## Matching a desired effective hole mass across crystals of two elements

Calculations with GPAW at the PBEsol level are applied to 9 crystals of two elements, one at a time, to find a crystal whose effective hole mass is 0.6 mₑ within 0.1 mₑ. The table below lists the minimum direct gap of each candidate, taken from earlier calculations.

```json
[
  {"candidate": "Ga4Br7", "structure": "R-3m", "minimum direct gap (eV)": 1.88},
  {"candidate": "BeO", "structure": "wurtzite", "minimum direct gap (eV)": 7.44},
  {"candidate": "Si5Ge", "structure": "P2/m", "minimum direct gap (eV)": 0.57},
  {"candidate": "Si3Ge7", "structure": "R3m", "minimum direct gap (eV)": 0.32},
  {"candidate": "Os2Si3", "structure": "P-4c2", "minimum direct gap (eV)": 0.76},
  {"candidate": "Ag2O3", "structure": "Fdd2", "minimum direct gap (eV)": 0.68},
  {"candidate": "PbTe", "structure": "rock salt", "minimum direct gap (eV)": 0.59},
  {"candidate": "YS2", "structure": "C2/m", "minimum direct gap (eV)": 1.98},
  {"candidate": "In2S3", "structure": "Cc", "minimum direct gap (eV)": 1.53}
]
```

Since earlier results for crystals of two elements show that those with a larger minimum direct gap mostly have a larger effective hole mass, the minimum direct gap of each candidate offered a guide to where its effective hole mass would lie.

The first calculation, for Si5Ge, returns 0.2 mₑ. Too low a result leads next to In2S3, whose minimum direct gap of 1.53 eV is larger, and the calculation gives 0.6 mₑ. The crystal thus satisfies the requirement, and the search concluded after two runs.